**Selection of films that contain oxygen by ionisation energy**

This search looked among 11 films that contain oxygen for one with an ionisation energy of 6.8 eV, within 0.1 eV. Candidates were calculated one after another using r2SCAN+D4 in VASP 6.6.1. All crystal structures came from an earlier relaxation with PBEsol. For each candidate, the band gap from earlier calculations is given here.

```
candidate       crystal structure    film  band gap (eV)
SiO2(0001)                 P3_221   9.1 Å          4.325
LiGaO2(11-20)                R-3m   8.7 Å          3.173
Mg2ZnO3(10-10)              P-3m1  10.4 Å          0.353
In2O3(0001)                  R-3c   9.7 Å          1.963
TeO2(101)                P4_32_12   8.1 Å          2.659
CdO(11-20)               wurtzite   7.3 Å          1.017
LiAlO2(11-20)                R-3m   8.4 Å          4.162
CdBiBrO2(010)              P2_1/m   8.4 Å          3.321
Al2O3(0001)                  R-3c   4.3 Å          4.074
BeO(11-20)               wurtzite  10.8 Å          6.851
Bi2SeO2(101)               I4/mmm   7.4 Å          2.123
```

For films that contain oxygen, earlier results indicated that the ionisation energy is mostly higher where the band gap is larger. This was used to pick candidates. CdO(11-20) was taken as the first candidate. Its ionisation energy was 6.1 eV. To raise the value, a larger band gap was needed. In2O3(0001), with a band gap of 1.963 eV, came next and gave 6.8 eV. This crystal met the target of 6.8 eV and was therefore the one sought.